The question here is at which pressure the mean nearest-neighbour distance of Ni3Pt (Cu3Au type) reaches 2.5565 Å, within 0.0020 Å. We answer it with PET-OMat-S calculations in UPET. You can choose from 0, 2, 4 and 6 GPa. Other settings cannot be run.

At 2 GPa, the first calculation comes out at 2.5693 Å. Running 6 GPa next gives 2.5536 Å. This setting was chosen because the value was too high and pressure usually brings the atoms closer together. The results at 2 GPa and 6 GPa lie on either side of the target. A run at 4 GPa, between them, gives 2.5612 Å. Neither 4 GPa nor 6 GPa gives a result within the tolerance, although the target 2.5565 Å lies between them and no setting sits in between. We report 6 GPa as the closest, with 2.5536 Å. Drawing a straight line between the two results suggests the target would be reached near 5.2 GPa.

The runs described above are collected below in the order they were made.

```
pressure (GPa)  mean nearest-neighbour distance (Å)
2                                            2.5693
6                                            2.5536
4                                            2.5612
```